The question was which of 12 crystals that contain nickel would reach a density of 7.961 g/cm³, to within 0.200 g/cm³. To answer it, the density was calculated for one candidate after another with r2SCAN, using VASP. Before the search began, the mean atomic mass of each candidate was known. It is given below.

| candidate | mean atomic mass (u) |
|---|---|
| CoNiSiSn (P4mm) | 66.1 |
| Ni2Pd4GeSn2 (Pm) | 94.8 |
| K2SrNiN6O12 (Fm-3) | 22.8 |
| Ni2Ru5Si2Ge2 (P3m1) | 74.9 |
| CoNi2B3 (Amm2) | 34.8 |
| NiH (rock salt) | 29.9 |
| CoNiPt6Si8 (Cm) | 94.5 |
| NiRu2 (Immm) | 86.9 |
| CoNi2PtB4 (Pm) | 51.8 |
| Ni2Pt2Si3Ge (Pm) | 83.1 |
| Ni4Pt3SiGe3 (P3m1) | 96.9 |
| Lu2InNi2 (P4/mbm) | 116.4 |

Since earlier results for crystals that contain nickel mostly paired a higher mean atomic mass with a higher density, this was used to decide which candidate to try.

The first candidate was Ni2Pd4GeSn2, with a calculated density of 10.075 g/cm³. This was too high, so a crystal with a lower mean atomic mass was chosen next: CoNiSiSn, whose mean atomic mass was 66.1 u. It gave 8.028 g/cm³. The result was within the tolerance, so this crystal was the one looked for.